Out of 8 crystals of space group C2/m, we want one whose minimum direct gap comes to 1.1 eV, with a tolerance of 0.1 eV. The minimum direct gap is computed with PBE in GPAW, one candidate after another.

The table below lists the mean nearest-neighbour distance of each candidate, taken from earlier calculations.

```json
[
  {"candidate": "Mg3HgF8", "mean nearest-neighbour distance (Å)": 2.041},
  {"candidate": "Na3HF2", "mean nearest-neighbour distance (Å)": 2.349},
  {"candidate": "Mg4SiGeO8", "mean nearest-neighbour distance (Å)": 1.891},
  {"candidate": "MgHfZnSe4", "mean nearest-neighbour distance (Å)": 2.537},
  {"candidate": "TiO2", "mean nearest-neighbour distance (Å)": 1.866},
  {"candidate": "RbAuBr3", "mean nearest-neighbour distance (Å)": 2.699},
  {"candidate": "Y2Cl3", "mean nearest-neighbour distance (Å)": 2.736},
  {"candidate": "Si2Sn", "mean nearest-neighbour distance (Å)": 2.444}
]
```

Earlier results for crystals of space group C2/m show that those with a larger mean nearest-neighbour distance mostly have a smaller minimum direct gap. We use this to guide the choice.

The search begins with Y2Cl3. Its minimum direct gap is 0.8 eV. Too low. We pick RbAuBr3, whose mean nearest-neighbour distance is smaller at 2.699 Å, and obtain 0.8 eV. To bring the result up, we choose MgHfZnSe4, whose mean nearest-neighbour distance of 2.537 Å is smaller. Its result is 1.1 eV. This is the crystal we were looking for, so the search stops here.